### Finding the pressure that gives TiMoN2 (P6_3/mmc) the wanted maximum zone-centre phonon frequency without LO shift

We looked for the pressure at which the maximum zone-centre phonon frequency without LO shift of TiMoN2 (P6_3/mmc) comes to 643.52 cm⁻¹, give or take 2.00 cm⁻¹. All runs were done with PBEsol in the unnamed code. Keep in mind that results exist only at 0, 4, 8, 12 and 16 GPa.

The search begins at 12 GPa, with a result of 661.98 cm⁻¹. That is too high, and one run doesn't show which way to go, so a second run follows at 4 GPa. It gives 637.94 cm⁻¹.

With the target between the values at 4 GPa and 12 GPa, the next run goes to 8 GPa and comes out at 650.18 cm⁻¹. The results for 4 GPa and 8 GPa bracket the target of 643.52 cm⁻¹, and there is no setting between them. Neither is within the tolerance, so the search stops without a match. The nearest result is 637.94 cm⁻¹, from 4 GPa. Connecting the two results by a straight line, the target is met at about 5.8 GPa.